The Young's modulus of crystals of space group Pm-3m and a search for a target value

Here we search 11 crystals of space group Pm-3m for a Young's modulus of 104 GPa. The tolerance is 8 GPa. We calculate one candidate after the other with WC in SIESTA. Earlier calculations give the volume per atom of each candidate. Here they are.

```
candidate,volume per atom (Å³)
Pb4Se3S,28.37
Ti3NbN4,9.76
Ca3SbN,22.26
Ge,19.59
SnPb3Te4,33.31
Pb4SeS3,26.97
Li8Se3S,17.38
Mg3SnSe4,22.70
YIn3N4,13.37
Na3SI,29.50
Sr3PbO4,17.04
```

Earlier results for crystals of space group Pm-3m show that those with a larger volume per atom mostly have a lower Young's modulus. We use this to guide the choice.

1. Our first calculation is for Sr3PbO4. It gives 146 GPa.
2. The result is too high. We move to a larger volume per atom and take Ge (19.59 Å³). It gives 62 GPa.
3. Draw a straight line through the last two results. It reaches the target near a volume per atom of 18.31 Å³. The closest remaining candidate is Li8Se3S (17.38 Å³), and it gives 64 GPa.

After three runs, the search stops here without a match. The results so far, read together with the rule that guided the search, put the wanted volume per atom between 17.04 Å³ and 17.38 Å³. None of the untried candidates falls in that range. The closest result was for Li8Se3S, at 64 GPa.